# Biaxial strain in the (001) plane as a control on the band gap of SrCaTiO4 (I4mm)

The task was to find the biaxial strain in the (001) plane that brought the band gap of SrCaTiO4 (I4mm) to 2.085 eV, within 0.010 eV. Calculations were done with PBE in Quantum ESPRESSO. Runs were possible only at -3, -2, -1 and 0 %.

The search began at 0 %, with a result of 1.945 eV.

With the first run at one end of the range and its value too low, the remaining settings all lay on one side. We ran -2 % next and obtained 2.084 eV. That result lay close enough to the target of 2.085 eV, so no further runs were made.